The aim is to find the biaxial strain in the (001) plane at which Mn2FeCo (Immm) has a density of 8.10 g/cm³, within 0.01 g/cm³. The density is calculated with PET-OMat-S in UPET. The settings at which a run can be performed are 0, +0.8, +1.6 and +2.4 %, and no intermediate values are available.

A first calculation at 0 % gives 8.35 g/cm³. The current value is too high. Since stretching a crystal usually lowers its density, the next run moves to +1.6 %, which gives 8.19 g/cm³. The last two runs define a straight line that meets the target at about +2.50 %. At +2.4 %, the nearest setting available, the result is 8.11 g/cm³. This meets the target of 8.10 g/cm³ within the tolerance, and the search is complete after three runs.

The following table records each run in the sequence in which it was performed.

```
strain (%)  density (g/cm³)
0                      8.35
1.6                    8.19
2.4                    8.11
```